**In-plane stress of GaIn3S6 (R3) as a function of biaxial strain in the (0001) plane**

For GaIn3S6 (R3), the biaxial strain in the (0001) plane is adjusted until the calculated in-plane stress lies within 0.5 GPa of 2.3 GPa. All runs use PBEsol in GPAW. The set of permitted settings is restricted to -3, -1.5, +1.5 and +3 %.

A first calculation at +3 % returns 4.4 GPa. Present result: too high. Relevant relation: more stretching needs more tensile stress. Next setting: +1.5 %. Result at +1.5 %: 2.3 GPa. With this result the target of 2.3 GPa is reached within the tolerance, and the search stops.